## Screening films that contain arsenic for a target electron affinity

This search goes through 10 films that contain arsenic to find one with an electron affinity of 3.936 eV within 0.020 eV. The calculations use rSCAN in GPAW, one crystal at a time. The geometries were taken from an earlier relaxation with PBE. Earlier calculations provide the band gap for every candidate, as summarised below.

| candidate | crystal structure | film | band gap (eV) |
|---|---|---|---|
| AlIn2As2P(010) | Cm | 8.4 Å | 1.6 |
| AlGaAsN(11-20) | P3m1 | 7.2 Å | 0.7 |
| GaIn2As2P(100) | I-4m2 | 8.4 Å | 1.2 |
| Al2GaAs2P(100) | I-4m2 | 8.0 Å | 1.4 |
| Al3SbAsP(11-20) | P3m1 | 8.2 Å | 1.2 |
| AlGa2As3(100) | Imm2 | 4.1 Å | 2.0 |
| Ga2AsN(11-20) | P3m1 | 7.3 Å | 0.8 |
| Ga3Sb2As(110) | – | 13 Å, As at the surface | 0.6 |
| GaAs(110) | zinc blende | 16.3 Å | 1.0 |
| Ga3AsP2(11-20) | P3m1 | 7.9 Å | 1.5 |

For films that contain arsenic, previous results indicate that the electron affinity is mostly smaller where the band gap is larger. This trend is used to choose candidates.

1. We start with Al2GaAs2P(100), which gives 4.199 eV.
2. This is too high, so a crystal with a larger band gap is next: AlGa2As3(100), whose band gap is 2.0 eV. It gives 3.686 eV.
3. A straight line through the last two results places the target at a band gap of about 1.7 eV. The closest remaining candidate is AlIn2As2P(010) (1.6 eV), which gives 3.940 eV.

This crystal therefore meets the requirement, which completes the search.